## Crystals of space group C2/m: selection by maximum zone-centre phonon frequency without LO shift

For 12 crystals of space group C2/m, the question is which one reaches a maximum zone-centre phonon frequency without LO shift of 526.60 cm⁻¹ within 60.00 cm⁻¹. One candidate after another is calculated with PBE, using CP2K 2026.2. Each candidate's volume per atom, from earlier calculations, appears in the table below.

| candidate | volume per atom (Å³) |
|---|---|
| Nb2Se5 | 35.300 |
| Zr2NbV2Re | 17.838 |
| K2LaAlTe4 | 35.940 |
| KYC4 | 18.305 |
| Si | 21.186 |
| InCuTe2 | 25.855 |
| K2LaScTe4 | 36.539 |
| SrZrC4 | 14.422 |
| SiGe2 | 22.668 |
| Pb6SeS5 | 28.003 |
| CdPb5Te6 | 34.347 |
| Si3GeO8 | 8.483 |

Earlier results for crystals of space group C2/m show that those with a larger volume per atom mostly have a lower maximum zone-centre phonon frequency without LO shift, and this guides the choice. For the first candidate, SrZrC4, the maximum zone-centre phonon frequency without LO shift comes out as 1613.12 cm⁻¹. This is too high, so a crystal with a larger volume per atom comes next: CdPb5Te6, whose volume per atom is 34.347 Å³. It gives 111.80 cm⁻¹. A straight line through the last two results places the target at a volume per atom of about 28.842 Å³. Of the remaining candidates, Pb6SeS5 comes closest (28.003 Å³), and it gives 214.46 cm⁻¹. This is too low, so a crystal with a smaller volume per atom comes next: SiGe2, whose volume per atom is 22.668 Å³. It gives 453.22 cm⁻¹. From a straight line through the two latest points, a volume per atom of about 21.028 Å³ is expected to meet the target. Next comes Si, whose volume per atom of 21.186 Å³ is the closest available, with a result of 531.09 cm⁻¹. Since its value falls within the tolerance, this crystal is the one sought.